The aim is to find the share of Ga replaced by Al at which the band gap of Ga3InAs4 (Amm2) reaches 0.7 eV within 0.1 eV. Each run uses vdW-DF-C09 in SIESTA 5.4.2. Before these calculations, the structures were relaxed with r2SCAN. Only the settings 0, 50, 83.3 and 100 % are available for calculation.

Run 1 is at 100 % and gives 1.3 eV. At the starting setting, which lies at one end of the range, the value came out too high. All remaining candidates lie on one side of this setting. Of these, 50 % was run next. Its result is 0.5 eV. The results at 50 % and 100 % bracket the target. A run at 83.3 %, between them, gives 0.8 eV. This is within the tolerance. The search is complete. Interpolating between the runs, the exact target of 0.7 eV lies at about 72.2 %.